**How the biaxial strain in the (001) plane is chosen to give Mg2SeS (P-4m2) a wanted maximum zone-centre phonon frequency without LO shift**

The task is to find the biaxial strain in the (001) plane at which Mg2SeS (P-4m2) has a maximum zone-centre phonon frequency without LO shift of 319.99 cm⁻¹, within 0.30 cm⁻¹. For this, calculations are made with PBEsol in VASP 6.6.1. Calculations can be run only at the following settings: -2, -1, 0, +1 and +2 %.

The search is started at 0 %, where 325.67 cm⁻¹ is obtained. So far the value is too high. One run is not enough to show which way to go, so the calculation is repeated at -2 %, giving 339.76 cm⁻¹. If a straight line is drawn through the last two results, the target is reached at about +0.8 %. The run is made at the nearest available setting, +1 %, and gives 320.04 cm⁻¹. The required accuracy has been reached, and the search is finished with three runs.